The task is to find which of 11 crystals that contain scandium has an effective electron mass of 0.9 mₑ, within 0.1 mₑ. We shall calculate the effective electron mass with PW91 in SIESTA 5.4.2, taking one candidate after another. Earlier calculations provide the following values of the band gap for the candidates.

\begin{tabular}{lr}
\hline
candidate & band gap (eV) \\
\hline
ScAlSb2O6 (C2/m) & 1.2 \\
LuSc2BiO6 (R32) & 1.7 \\
ScInSi2O7 (C2) & 3.4 \\
Sc2AlBiO6 (R32) & 1.6 \\
ScInO3 (R3c) & 2.5 \\
LiScHf2O6 (Pmm2) & 3.4 \\
ScAlO3 (R32) & 4.3 \\
ScInN2 (P4/mmm) & 0.3 \\
ScGaN2 (P3m1) & 2.2 \\
Sc2Al3GaN6 (P3m1) & 1.1 \\
ScIn3O6 (Cm) & 1.4 \\
\hline
\end{tabular}

We can use earlier results for crystals that contain scandium here: those with a larger band gap mostly have a larger effective electron mass, so this guides the choice.

We start with Sc2Al3GaN6, whose effective electron mass comes out as 0.5 mₑ. That is too low, so we pick a crystal with a larger band gap: ScGaN2, whose band gap is 2.2 eV. It gives 0.3 mₑ. This time the rule of thumb fails: ScGaN2 is further from the target than before. So band gap is not all that counts, and we keep going. Since the value is too low, we look for a larger band gap. LiScHf2O6 has 3.4 eV, and its result is 0.9 mₑ. LiScHf2O6 meets the target with 0.9 mₑ.